Search over pressure for a chosen lattice parameter a of HfTiPb2O6 (P4/mmm)

At which pressure does the lattice parameter a of HfTiPb2O6 (P4/mmm) come to 4.0046 Å, within 0.0060 Å? The search answers this with PBEsol calculations in Quantum ESPRESSO. Calculations are available only at 0, 5, 10, 15 and 20 GPa.

The search starts at 0 GPa. The result is 4.0405 Å. A result that is too high calls for a change of setting. The change is chosen because pressure usually shortens the lattice parameters. 5 GPa is taken next. It yields 4.0050 Å. The target of 4.0046 Å is reached within the tolerance. The search ends after two runs.